The question here is at which pressure the volume per atom of La2Al6AuPt (Cm) reaches 19.9 Å³, within 0.1 Å³. Calculations with PBEsol in GPAW answer it. One thing to be aware of is that the setting cannot be varied freely. Runs are possible at 0, 1, 2 and 4 GPa and at no other values.

The first run, at 0 GPa, gives 20.3 Å³. The current result is too high, and pressure lowers the volume per atom. Putting those two together, the next setting to try was 2 GPa. It gave 19.9 Å³. This result is within the tolerance, which ends the search.